To find the share of Te replaced by Se that brings the lattice parameter b of Cd5HgTe3S3 (Pm) to 4.31 Å (within 0.01 Å), a series of revPBE+D3(BJ) calculations was run in SIESTA. Only the following settings can be checked: 0, 33.3, 66.7 and 100 %.

The first run, at 100 %, gives 4.25 Å. The first run used the setting at one end of the range, and its value came out too low. Only settings on one side remain, so 66.7 % is next. It gives 4.29 Å. The trend is right but the step was too small, so 0 % was tried next, giving 4.40 Å. Next, 33.3 %, between 0 % and 66.7 %, where the target must lie. It returns 4.35 Å. Between 33.3 % and 66.7 %, which are adjacent settings, the results straddle the target of 4.31 Å. Neither falls within tolerance, so the search stops with no setting found. 66.7 % comes closest with 4.29 Å, and a straight line between the two results gives roughly 56 %.

Each run discussed so far appears in the following table, listed in the order it was made.

```
share replaced (%)	b (Å)
100	4.25
66.7	4.29
0	4.40
33.3	4.35
```